**Which of the films with (001) faces reaches a given ionisation energy**

Which of 12 films with (001) faces has an ionisation energy of 6.96 eV, within 0.10 eV? We calculate the ionisation energy with PBEsol in VASP, one candidate after another. Earlier calculations give the mean nearest-neighbour distance of each candidate, as the following table lists.

| candidate | crystal structure | film | mean nearest-neighbour distance (Å) |
|---|---|---|---|
| YAsO4(001) | I4_1/a | 11.1 Å | 1.81 |
| LiGaO2(001) | P4_12_12 | 8.0 Å | 1.83 |
| ZrO2(001) | P2_1/c | 7.8 Å | 2.00 |
| NaClO4(001) | Cmcm | 3.6 Å | 1.63 |
| RbCl(001) | rock salt | 19.6 Å | 3.26 |
| Li3Ag2Br5(001) | – | 14 Å, Ag at the surface | 2.71 |
| HfPbO3(001) | Pnma | 5.8 Å | 2.05 |
| BaZrS3(001) | Pnma | 13.9 Å | 2.57 |
| SrS(001) | – | 15 Å, Sr at the surface | 2.96 |
| MoPbO4(001) | I4_1/a | 12.0 Å | 1.90 |
| KBrO4(001) | I4_1/a | 9.8 Å | 1.83 |
| ZrTiO4(001) | P2/c | 10.2 Å | 1.93 |

The choice follows a trend from earlier results for films with (001) faces: where the mean nearest-neighbour distance is larger, the ionisation energy is mostly lower.

We calculate RbCl(001) first and obtain 6.05 eV. The value falls short of the target, so we move to SrS(001), whose mean nearest-neighbour distance of 2.96 Å is smaller. It gives 4.57 eV. With SrS(001), the search moves away from the target instead of toward it, so the mean nearest-neighbour distance is not the only factor. To bring the result up, we take a crystal with a smaller mean nearest-neighbour distance, namely NaClO4(001) at 1.63 Å. Its result is 7.42 eV. This is too high, so we turn to a crystal with a larger mean nearest-neighbour distance: MoPbO4(001), with 1.90 Å, which gives 6.99 eV. This crystal is the one the search looks for, so it ends here.